### Tuning the density of GaAlN2 (P3m1) through the biaxial strain in the (0001) plane

I ask at which biaxial strain in the (0001) plane the density of GaAlN2 (P3m1) reaches 4.36 g/cm³, within 0.01 g/cm³, and answer this with PBE calculations in VASP. The settings available to me were 0, +1.2, +2.4 and +3.6 %, and I have no results in between.

A first calculation at 0 % results in 4.62 g/cm³. At this point my result was too high. It is known that stretching a crystal usually lowers its density, so the next setting I chose was +1.2 %, and it yielded 4.53 g/cm³. Following a straight line through the last two runs, the target should lie near +3.5 %. The nearest available setting, +3.6 %, gives 4.36 g/cm³. This is close enough to 4.36 g/cm³ to meet the tolerance, and I stopped there.